Which of 8 films with (110) faces that contain oxygen has an ionisation energy of 6.048 eV, within 0.100 eV? To answer this, the ionisation energy is calculated for one candidate at a time with PBEsol in VASP. Known from earlier calculations, the band gap of the candidates is as follows.

| candidate | crystal structure | film | band gap (eV) |
|---|---|---|---|
| Mg2ZnGeO4(110) | – | 8 Å, Ge at the surface | 1.96 |
| Ca2Ge3O8(110) | C2/m | 5.1 Å | 3.08 |
| GeO2(110) | rutile | 15.7 Å | 1.42 |
| ScPO4(110) | I4_1/amd | 4.7 Å | 4.20 |
| V2Zn2O7(110) | C2/m | 15.1 Å | 2.10 |
| MgVO3(110) | Cmcm | 9.3 Å | 0.45 |
| In2O3(110) | C2/m | 6.4 Å | 1.28 |
| TaBO4(110) | I4_1/amd | 4.4 Å | 2.95 |

Previous results show a trend within films with (110) faces that contain oxygen: a larger band gap mostly goes with a higher ionisation energy. The search uses this to choose.

Calculation begins with GeO2(110), which gives 7.814 eV.

This is too high, so a crystal with a smaller band gap comes next: MgVO3(110), whose band gap is 0.45 eV. It gives 3.910 eV.

The last two results, on a straight line, point to a band gap near 0.98 eV. Among the candidates not yet calculated, In2O3(110) (1.28 eV) lies nearest and gives 6.776 eV.

The search ended without a match. Based on the results gathered and the rule that guided the search, the wanted crystal was expected to have a band gap between 0.45 eV and 1.28 eV, yet none of the untried candidates fell within that range. The closest result was that of In2O3(110), at 6.776 eV.